We search for the share of Ga replaced by Al that brings the volume per atom of Ga4In2As3P3 (Cm) to 23.153 Å³. The tolerance is 0.005 Å³. All runs use PBEsol in VASP. Calculations can be done for 0, 12.5, 62.5, 75 and 100 % and for no other setting.

At 0 %, the first run yields 23.053 Å³. The first run sat at the edge of the available settings. Its value came out too low. All remaining candidates lie on one side, and 62.5 % is next. It yields 23.140 Å³. The last two runs, joined by a straight line, hit the target near 72 %. The closest available setting is 75 %, which gives 23.153 Å³. This result meets the target. The search stops after three runs.